For 11 point defects in crystals that contain arsenic, the question is which one reaches a defect formation energy of 0.6 eV within 0.1 eV. One candidate after another is calculated with PET-MAD-S 1.6+D3(BJ), using UPET.

Earlier calculations give the outward shift of the neighbours of each candidate, as listed below.

| candidate | crystal structure | defect | mean outward shift of neighbours (Å) |
|---|---|---|---|
| Al4GaAs5 | I-4 | As vacancy (next to 3 Al and 1 Ga), cell of 29 atoms | -0.299 |
| AgAsS2 | R-3 | S-on-As antisite, cell of 24 atoms | 0.114 |
| GaB2Sb2As | Imm2 | Ga-on-B antisite, cell of 30 atoms | 0.241 |
| AlGa7As6P2 | R3 | Al-on-Ga antisite (site 2 of 3), cell of 32 atoms | -0.001 |
| Si3As4 | P-43m | As-on-Si antisite, cell of 28 atoms | 0.103 |
| AlGa3SbAs3 | Pm | Sb-on-Ga antisite (next to 4 As), cell of 32 atoms | 0.204 |
| SrAgAs | P6_3/mmc | As-on-Ag antisite, cell of 24 atoms | 0.075 |
| NaScZn4As4 | P2/m | Zn-on-As antisite (next to 1 Na, 2 Sc and 4 Zn), cell of 30 atoms | -0.015 |
| In2SbAs | P-4m2 | As vacancy, cell of 31 atoms | -0.402 |
| Zn2SiGeAs4 | I-4 | As vacancy, cell of 39 atoms | -0.046 |
| AlIn6As7 | Cm | As vacancy (site 5 of 7), cell of 27 atoms | -0.204 |

Among point defects in crystals that contain arsenic, a larger outward shift of the neighbours has mostly gone with a lower defect formation energy in earlier results. The choice of candidate follows this.

Calculation begins with the As vacancy in AlIn6As7, which gives 2.6 eV. The value is above the target. Moving to a larger outward shift of the neighbours, the search turns to the As-on-Si antisite in Si3As4 (0.103 Å), which gives 0.7 eV. In total two runs were needed to find the crystal that was looked for.